Among 12 crystals that contain tungsten, we looked for a crystal with a Debye temperature of 208 K, within 10 K. Each candidate was calculated separately with MACE-MPA-0 in MACE. For all candidates, the mean atomic mass was available in advance, as listed in the following table.

```
candidate  structure  mean atomic mass (u)
TaW2          I4/mmm                182.88
VW3Si8          Cmmm                 68.93
Co7W            Pmm2                 74.55
WSiGe             Cm                 94.85
AgW2            Fmmm                158.52
TiTaWN3           Pm                 75.78
NbWMo2       Heusler                117.16
TiWMoSi3        Amm2                 68.65
NbWC            P3m1                 96.25
Ta2WB6          R-3m                 67.84
PtWMoSi3        Amm2                 93.19
VW2Si4Ge2         Cm                 75.14
```

The choice of the next candidate followed earlier results for crystals that contain tungsten, in which a higher mean atomic mass was mostly accompanied by a lower Debye temperature.

The first candidate was Co7W, whose Debye temperature came out at 428 K.

The result was above the target, and we moved to a higher mean atomic mass with AgW2 (158.52 u), which gave 212 K.

That result matched 208 K within the tolerance, so the search stopped after two runs.